## Tuning the density of NbSi2 (P6_422) by pressure

This search finds the pressure for which NbSi2 (P6_422) reaches a density of 6.78 g/cm³, with a tolerance of 0.10 g/cm³. Runs use r2SCAN in the unnamed plane-wave code. Permitted settings for the runs are -2, -1, 0, 3, 7, 15, 30, 50, 75 and 100 GPa. Intermediate values are not available.

The first run, at 0 GPa, gives 5.67 g/cm³. The value is too low. Since pressure raises the density, the next run uses 30 GPa, which gives 6.42 g/cm³. The last two runs, joined by a straight line, meet the target at roughly 44.4 GPa. The next run is at 50 GPa: 6.82 g/cm³. With this result inside the tolerance, the search ends. It took three runs.